The aim is a maximum atomic spin moment of 1.98 μB for LiVF3 (R-3), within 0.01 μB, by changing the biaxial strain in the (0001) plane. Each setting was calculated with WC, using SIESTA. Before these calculations, the structures were relaxed with PBEsol, which is a different method from the one used for the values here. Keep in mind that we can only run the calculations at -4.5, -3, -1.5 and 0 %, so the answer has to be one of those settings.

Starting at -3 %, the value is 2.08 μB.
The value is too high, but a single run cannot show which way the setting should change. A second run at -4.5 % gives 1.98 μB.
Since this is within the tolerance, the search is finished, with two runs in total.